The question addressed is which of 16 crystals of space group P-3m1 reaches a maximum zone-centre phonon frequency without LO shift of 264 cm⁻¹, within 20 cm⁻¹. The maximum zone-centre phonon frequency without LO shift is obtained candidate by candidate from MACE-MPA-0 calculations in MACE.

The following table gives the known mean atomic mass for every candidate.

\begin{tabular}{lr}
\hline
candidate & mean atomic mass (u) \\
\hline
TiNbC2 & 41.2 \\
HfTa2C3 & 96.1 \\
Hf2TaC2N & 96.0 \\
VWAs2 & 96.2 \\
YbLuAl2O6 & 49.8 \\
NiCu3Ru2 & 75.2 \\
W2Mo & 154.5 \\
Fe3Ir6Si2Ge & 120.8 \\
CdCu2SiO4 & 41.4 \\
Zr2TiS6 & 47.0 \\
SrTiAl2O6 & 28.5 \\
CoCu5 & 62.8 \\
Ba2SrTi3O9 & 43.3 \\
Fe3Ni6Si2Ge & 54.0 \\
Fe3Ni2Ir4Si3 & 94.8 \\
LiZnSn2 & 77.4 \\
\hline
\end{tabular}

The choice of candidates is guided by earlier results for crystals of space group P-3m1, in which a higher mean atomic mass mostly accompanies a lower maximum zone-centre phonon frequency without LO shift. The search begins with Zr2TiS6, which gives 314 cm⁻¹. Since the result is too high, the search moves to a higher mean atomic mass. The candidate Fe3Ni6Si2Ge, whose mean atomic mass is 54.0 u, gives 277 cm⁻¹. Accordingly, this is the crystal sought, and the search is concluded.